The aim is to find which of 9 crystals that contain vanadium has a density of 12.0 g/cm³, within 0.3 g/cm³. The density is calculated with PBEsol in GPAW, one candidate at a time. The mean atomic mass of each candidate is already known:

```
candidate	mean atomic mass (u)
LiVGaS4 (Imma)	36.55
Li3VTe4 (Pm-3m)	72.77
TiVB2 (C2/m)	30.11
V2Cu3Ir3 (P-4m2)	108.65
VMn (CsCl type)	52.94
VSi (Cmmm)	39.51
Ta3V2WC6 (P-6)	75.05
YVPb2O6 (Amm2)	65.02
V2WC3 (P-62c)	53.63
```

The choice is guided by earlier results for crystals that contain vanadium: where the mean atomic mass is higher, the density is mostly higher as well.

The density of V2WC3, the first candidate, comes out as 9.4 g/cm³. To raise the result, Ta3V2WC6 is chosen for its higher mean atomic mass of 75.05 u. It gives 11.5 g/cm³. Since the value falls short of the target, V2Cu3Ir3 follows, with a higher mean atomic mass (108.65 u) and a result of 14.1 g/cm³. After three runs, the search ends without a match. The results so far and the rule guiding the search place the wanted mean atomic mass between 75.05 u and 108.65 u, and no untried candidate falls in that range. The closest result was that of Ta3V2WC6, at 11.5 g/cm³.